# Control of density in B2AsN (P-4m2) by pressure

For B2AsN (P-4m2), the pressure is sought at which the density equals 4.809 g/cm³ to within 0.010 g/cm³. Each run uses PET-OMat-S in UPET. The available settings are limited to 0, 2, 4 and 8 GPa.

A first calculation at 0 GPa gives 4.712 g/cm³. It is known that pressure raises the density. With the value so far too low, the search moves to 4 GPa, which yields 4.809 g/cm³. The result lies within the tolerance, so the search stops here.